The question is which of 8 crystals that contain aluminium has a minimum direct gap of 2.60 eV to within 0.07 eV. The minimum direct gap is obtained candidate by candidate from PBEsol calculations in ABINIT. From earlier calculations, the volume per atom of each candidate is already known, and the values are listed below.

```
candidate         volume per atom (Å³)
Sc2AlInN4 (C2/m)                  10.8
AlIn3As2P2 (Cm)                   25.4
GaAlP2 (I-42d)                    20.3
AlCuSe2 (I-42d)                   21.3
AlBiO3 (R-3c)                     10.7
ScAlCu2O4 (P2/m)                  11.2
GaAlN2 (Pmn2_1)                   10.9
YAl4BN6 (P3m1)                    10.8
```

For crystals that contain aluminium, earlier results indicate that the volume per atom and the minimum direct gap mostly move in opposite directions, with a larger volume per atom going with a smaller minimum direct gap. We let this guide the search.

Beginning with GaAlP2, we find a minimum direct gap of 1.47 eV. That is too low, so the next candidate should have a smaller volume per atom: ScAlCu2O4, with 11.2 Å³, which gives 2.02 eV. The value is too low. A smaller volume per atom should help, so we take AlBiO3, whose volume per atom is 10.7 Å³, and obtain 2.65 eV. The search is thus finished after three runs, since this crystal is the one we set out to find.